To find where the band gap of Sc4S3O3 (P2/m) comes to 0.249 eV, within 0.010 eV, we vary the pressure and calculate each setting with r2SCAN in the unnamed plane-wave code. We can compute the crystal only at 0, 4, 8 and 12 GPa.

Starting at 0 GPa, we get 0.438 eV.

The search starts at an extreme setting, and the value there is too high. That leaves only one direction to go. Setting 8 GPa comes next and yields 0.244 eV.

This one is within the tolerance, and the search finishes.